## Tuning the net spin moment per atom of CoRh (C2/m) by thickness of a film with (001) faces

This workflow looks for the thickness of a film with (001) faces that brings the net spin moment per atom of CoRh (C2/m) to 1.53 μB, allowing a deviation of 0.01 μB, and answers the question with r2SCAN calculations in VASP. These calculations start from structures relaxed in a preceding step with PBEsol. The available settings are 4.3, 8.6, 12.9 and 17.3 Å, and runs at any other setting are not possible.

The search begins at 4.3 Å, where the calculation gives 1.66 μB. With the starting setting at the edge of what is available and its result above the target, the search can only proceed in one direction. It moves to 8.6 Å, where the calculation returns 1.57 μB. The value approached the target but did not reach it, so the next run is made further along, at 12.9 Å, giving 1.53 μB. This meets the target within the allowed tolerance, and the search ends with three runs in total.